## Adjusting the biaxial strain in the (10-10) plane to reach a wanted density in K2HgAs (P6_3/mmc)

We want the biaxial strain in the (10-10) plane at which K2HgAs (P6_3/mmc) has a density of 4.77 g/cm³. A deviation of up to 0.01 g/cm³ is acceptable. The calculations use PBEsol in GPAW. The calculations are limited to the settings -1, 0, +1 and +2 %.

Step 1: run at 0 %. The value is 4.81 g/cm³. The value so far is too high. We know that stretching a crystal usually lowers its density. This tells us which side to search. The next setting is +1 %, and it gives 4.76 g/cm³. The result agrees with the target 4.77 g/cm³ within the tolerance. We stop after two runs. For exactly 4.77 g/cm³, interpolation between the runs suggests about +0.80 %.